Search among crystals of space group P3m1 that contain carbon for a given elastic constant C12

A search is made among 9 crystals of space group P3m1 that contain carbon for an elastic constant C12 of 67.1 GPa, within 3.0 GPa. One candidate at a time is calculated, with PET-OMat-S in UPET 0.3.1.

The candidates and their formation energy, taken from earlier calculations:

```
candidate    formation energy (eV/atom)
Ta3Si3Ge5C                        0.352
NbWMo2Si2C2                      -0.154
NbSi4C5                          -0.085
Ta3VC2                           -0.570
Si7GeC8                          -0.174
Si2GeSnC2                         0.385
Si3GeSn2C4                        0.463
Hf2VCN2                          -1.330
Zr3Al2W3C4                       -0.452
```

Among crystals of space group P3m1 that contain carbon, a higher formation energy has mostly gone with a lower elastic constant C12 in earlier results. The choice is guided by this. A first calculation, for Ta3VC2, gives 126.0 GPa. Above target, so the next candidate has a higher formation energy: Ta3Si3Ge5C at 0.352 eV/atom, giving 67.3 GPa. The target is met by Ta3Si3Ge5C, at 67.3 GPa. The search ends after two runs.